**Search for the strain along [1-100] under uniaxial stress that gives Si5Ge2SnC4 (P3m1) a target uniaxial stress**

At which strain along [1-100] under uniaxial stress does Si5Ge2SnC4 (P3m1) have a uniaxial stress of -4.158 GPa? A deviation of up to 0.400 GPa is accepted. The search uses GFN1-xTB calculations run in tblite 0.8.0. No runs can be made at settings other than -2.4, -1.2, +1.2 and +2.4 %.

At +2.4 %, the first run gives 4.084 GPa. The current value is too high. It is known that more stretching needs more tensile stress. The next setting is chosen on that basis. The run uses +1.2 %. It gives 2.084 GPa.

A straight line through the last two runs reaches the target at about -2.5 %. The nearest available setting is -2.4 %. It gives -4.271 GPa. This value is within the tolerance around the target of -4.158 GPa. The search is complete after three runs.